## Reaching a target minimum direct gap in Sn2TeSe (single layer) by adjusting the biaxial strain in its plane

We seek the biaxial strain in its plane at which Sn2TeSe (single layer) has a minimum direct gap of 0.923 eV, to within 0.020 eV. The answer comes from r2SCAN-L calculations run in VASP. No settings other than -2.4, -1.2, 0, +1.2 and +2.4 % can be run.

Starting at 0 %, the calculation returns 0.805 eV. The value so far falls short of the target. To find the direction, a second run is made at -1.2 %, which gives 0.715 eV.

A linear estimate based on the two most recent runs gives about +1.6 %. The nearest setting available is +1.2 %, and the result there is 0.909 eV. With this value the target is reached within the tolerance. The search is complete.